Of 11 crystals with the Heusler structure, one is sought whose Fermi velocity is 7.9 ×10⁵ m/s, within 0.2 ×10⁵ m/s. Runs use PBE+SOC in Elk 10.4.9, one candidate after another. The structures had been relaxed beforehand with PBE. Each candidate's mean atomic mass is known beforehand. The values are as follows.

```
candidate  mean atomic mass (u)
LiCrRu2                    65.3
LiAl2Ir                    63.3
Li2MgPb                    61.3
Li2MgIn                    38.3
LiTaRu2                    97.5
ZrCu2Ag                    81.5
LiRu2W                     98.2
ZrCu2Au                   103.8
LiZn2Ir                    82.5
ZrCdCu2                    82.7
Li2MgHg                    59.7
```

Earlier results suggest a rule for crystals with the Heusler structure. Those with a higher mean atomic mass mostly show a lower Fermi velocity, and the next candidate is picked accordingly. First candidate: LiRu2W. It gives 3.8 ×10⁵ m/s. Below the target, so the search moves to a lower mean atomic mass. LiCrRu2, with 65.3 u, gives 3.4 ×10⁵ m/s. The result for LiCrRu2 moved away from the target, against the rule of thumb. So mean atomic mass is not all that counts. The search continues. Since the value is too low, Li2MgHg is chosen for its lower mean atomic mass of 59.7 u. Its result is 9.5 ×10⁵ m/s. On a linear estimate the target needs a mean atomic mass of about 61.2 u. Among the remaining candidates, Li2MgPb is closest at 61.3 u. Its result is 8.0 ×10⁵ m/s. That result meets the target of 7.9 ×10⁵ m/s, and the search stops after four runs.